The mean nearest-neighbour distance of PtSeO (P3m1) depends on the share of Se replaced by S, and rVV10 runs in VASP are used to find where it reaches 2.280 Å, within 0.004 Å. Runs are available only at the following settings: 0, 25, 50, 75 and 100 %.

The first run, at 100 %, gives 2.250 Å.

Only settings on one side of the first run remain, since that run sat at the end of the range and fell below the target. Running 50 % gives 2.279 Å.

This is within the tolerance of the target, and the search ends after two runs.